This section searches 14 films with (100) faces that contain oxygen for a work function of 3.61 eV, with a tolerance of 0.10 eV. The work function of each candidate is computed in turn with VASP at the PBEsol level.

For each candidate, the mean nearest-neighbour distance is already known from earlier calculations and is shown in the table.

```
candidate,crystal structure,film,mean nearest-neighbour distance (Å)
TiVO4(100),Cmmm,12.9 Å,1.83
CrO2(100),P4_2/mnm,4.4 Å,1.78
MoO2(100),rutile,11.5 Å,1.93
VCuTeO(100),P4/nmm,5.4 Å,2.22
MoSiO4(100),Cmmm,12.7 Å,1.82
ZrHfO4(100),Cmmm,3.4 Å,2.04
LaBiSe2O(100),P4/nmm,6.2 Å,2.54
Bi2SeO2(100),I4/mmm,5.8 Å,2.39
NaNiO2(100),C2/m,10.0 Å,1.97
NbO2(100),C2/m,12.2 Å,1.91
Sr4As2O(100),I4/mmm,12.0 Å,2.71
Ba2CuO3(100),Immm,7.6 Å,2.12
TiNbO4(100),I-4m2,5.9 Å,1.90
NbVO4(100),P-42_1m,7.0 Å,1.89
```

For films with (100) faces that contain oxygen, earlier results indicate that the work function is mostly smaller when the mean nearest-neighbour distance is larger. This rule guided the next choice.

1. Starting with Bi2SeO2(100), the calculated work function is 4.26 eV.
2. The value is above the target, and LaBiSe2O(100), with a larger mean nearest-neighbour distance of 2.54 Å, is tried next. It gives 3.57 eV.

The result matches the target of 3.61 eV, so this is the crystal sought. The search took two runs.